## Crystals of space group P6/mmm that contain indium screened for a target density

This memo describes a search among 10 crystals of space group P6/mmm that contain indium for a crystal whose density is 10.9 g/cm³, within 0.2 g/cm³. Each candidate is calculated in turn with PBE in the unnamed code.

Each candidate's mean atomic mass is already available and is shown in the table below.

```
candidate  mean atomic mass (u)
ScInS3                       51
InAs                         95
InSbO2                       67
InAg2                       110
TaIn2                       137
InSe2                        91
InSb2As3                     97
In3SbTe2                    120
AlIn3Sb2                    102
GaInTe3                     113
```

Earlier results for crystals of space group P6/mmm that contain indium show that those with a higher mean atomic mass mostly have a higher density. This guides the choice of candidates.

1. The search begins with ScInS3. Its density is 2.9 g/cm³.
2. Since the value is too low, the next choice is TaIn2, with a higher mean atomic mass of 137 u. The result is 10.8 g/cm³.

This is the crystal the search was looking for.